We search 12 crystals of space group R3m for a volume per atom of 14.99 Å³ within 0.80 Å³, computing one candidate at a time with PBE in the unnamed plane-wave code. Here is the known mean atomic mass of each candidate.

| candidate | mean atomic mass (u) |
|---|---|
| TiCoNi3Si10 | 38 |
| Ga5As2P3 | 59 |
| Cd2TeSe | 108 |
| KNbO3 | 36 |
| SiPb3 | 162 |
| ZnBe3Te3S | 63 |
| Ga5AsP4 | 55 |
| AgBiAsI | 130 |
| NiS | 45 |
| In2AsN | 80 |
| Ta3AlCo8 | 87 |
| MgGaInO4 | 39 |

Past results for crystals of space group R3m guide the search. In these crystals a higher mean atomic mass mostly means a larger volume per atom. For MgGaInO4, the first candidate, you obtain 12.06 Å³. The result lies below the target. You move to a higher mean atomic mass and pick Ga5AsP4 (55 u), which yields 21.41 Å³. From a linear estimate, the target sits at a mean atomic mass of about 44 u. NiS, with 45 u, is the nearest candidate left and gives 13.86 Å³. None of the untried candidates has a mean atomic mass between 45 u and 55 u, the range that the results and the search rule point to. The search therefore ends without a match after three runs. The closest value comes from NiS: 13.86 Å³.